The question is at which pressure the band gap of Ta2ZnO6 (C2/m) reaches 3.610 eV, within 0.020 eV. Calculations with PBEsol in VASP 6.6.1 are used to answer it. Calculations are available only at 0, 5, 10, 15 and 20 GPa.

Starting at 0 GPa, the calculation returns 3.737 eV. The opening run, at an outermost setting, returned a value above the target. All remaining candidates lie on one side of it. The search continues with 10 GPa, which gives 3.598 eV. This lies within the tolerance of the target, and the search ends. Interpolation between the calculated points gives about 9.14 GPa for a value of exactly 3.610 eV.